**Exercise: finding a wanted minimum direct gap among crystals with the zinc-blende structure**

The task is to find, among 10 crystals with the zinc-blende structure, a crystal with a minimum direct gap of 9.57 eV, within 0.30 eV. The minimum direct gap is computed for one candidate after another, using r2SCAN in Quantum ESPRESSO. All crystal structures had been optimized with PBEsol before the calculations. The table below gives the known mean atomic mass of every candidate.

```
candidate  mean atomic mass (u)
BP                         20.9
ZnO                        40.7
CuCl                       49.5
BN                         12.4
AlN                        20.5
BeO                        12.5
SiC                        20.0
AgCl                       71.7
CuBr                       71.7
CsCl                       84.2
```

For crystals with the zinc-blende structure, earlier results link the mean atomic mass to the minimum direct gap. A higher mean atomic mass mostly comes with a smaller minimum direct gap. The search follows this trend.

First we take ZnO. Its minimum direct gap is 1.16 eV. We are below the target. We therefore move to a lower mean atomic mass. The candidate BN has 12.4 u and gives 9.56 eV. This is within the tolerance. So this crystal is the one we were looking for.